Exercise: which of 12 crystals of three elements has an effective hole mass of 0.9 mₑ, within 0.1 mₑ? The effective hole mass is calculated one candidate at a time with r2SCAN+D3(BJ) in the unnamed code.

The table lists the minimum direct gap of every candidate, taken from earlier calculations.

```
candidate	minimum direct gap (eV)
TiSiO4 (Cmmm)	1.5
BSbO4 (I4_1/amd)	2.5
BiTeS2 (C2)	0.9
Ge2As2O (Cmc2_1)	1.2
W2TeS3 (Pmn2_1)	1.4
Sc4GaN5 (R-3m)	1.7
Bi3SbTe6 (Cm)	0.6
ScTaO4 (P-4m2)	3.4
CdH6C2 (P2_1/c)	4.2
WMo3S8 (Imm2)	1.7
WMoO4 (Cm)	1.6
Bi2TeS2 (R-3m)	1.5
```

Among crystals of three elements, a larger minimum direct gap mostly goes with a larger effective hole mass, according to earlier results. The search uses this rule. The first run concerns ScTaO4 and gives 1.2 mₑ. The result exceeds the target. We therefore choose BSbO4, whose minimum direct gap is smaller (2.5 eV), and obtain 1.8 mₑ. The result for BSbO4 moved away from the target, against the rule of thumb. The minimum direct gap is therefore not the only factor. The search continues. Since the value is too high, we move to a crystal with a smaller minimum direct gap, namely Bi3SbTe6 at 0.6 eV. Its result is 0.2 mₑ. From the last two results, a linear estimate gives a minimum direct gap of roughly 1.4 eV. Among the candidates left, W2TeS3 is nearest with 1.4 eV. The result is 0.8 mₑ. The result meets the target of 0.9 mₑ, so this is the crystal that was looked for.